In this exercise, we look for the biaxial strain in the (001) plane at which TiO2 (I4_1/amd) has a volume per atom of 11.359 Å³, to within 0.010 Å³. The calculations use WC in GPAW. The settings you can choose from are -3, -2, -1 and 0 %, and nothing in between can be run.

Starting at −1 %, we obtain 11.333 Å³. At this point the result is too low, and stretching a crystal usually gives it more volume. The search therefore continues with 0 %, which yields 11.381 Å³. The search ends without a match. The target of 11.359 Å³ lies between the results for −1 % and 0 %, which are neighbours among the available settings, and both miss the tolerance. Of the two, 0 % comes closest with 11.381 Å³. Drawing a straight line between them puts the target at about −0.5 %.